At which strain along [11-20] under uniaxial stress does the minimum direct gap of HfSe2 (CdI2 type) reach 1.73 eV, within 0.01 eV? We answer this with calculations using r2SCAN+rVV10 in VASP. For this question, the set of allowed settings is fixed: -1.5, -1, -0.5 and 0 %.

The first run, at −1 %, gives 1.68 eV.

This is too low. One run does not show which direction to go, so a second run is made at −1.5 %. It gives 1.63 eV.

The linear estimate from the last two runs is about −0.50 %. At −0.5 %, the nearest available setting, the result is 1.73 eV.

The result meets the target of 1.73 eV within the tolerance. The search stops here.

All runs from this section are collected in the following table, in the order they were carried out.

| strain (%) | minimum direct gap (eV) |
|---|---|
| −1 | 1.68 |
| −1.5 | 1.63 |
| −0.5 | 1.73 |